The question addressed here was at which strain along [11-20] under uniaxial stress the mean nearest-neighbour distance of ZrTi5 (P-6m2) would equal 2.832 Å to within 0.001 Å. It was answered with PBEsol calculations in Quantum ESPRESSO. The grid of settings comprised 0, +1, +2 and +3 % only.

At 0 %, the initial calculation yielded 2.835 Å.

Since the result from the extreme setting used first was too high, all remaining candidates lay on one side of it. The run with +1 % followed and yielded 2.832 Å.

The result met the target of 2.832 Å within the tolerance, so no further runs were made.